Runs with SevenNet-l3i5+D3(BJ) in SevenNet are used to locate the strain along [001] under uniaxial stress at which the volume per atom of Sr2NbAlO6 (P4/mmm) equals 12.389 Å³, within 0.010 Å³. Settings that can be run are limited to -2, -1, 0, +1 and +2 %.

At 0 % the first run gives 12.260 Å³.

With the value too low, +2 % is taken next, since stretching a crystal usually gives it more volume. Obtained: 12.394 Å³. The target was 12.389 Å³, and this result is within tolerance. Done.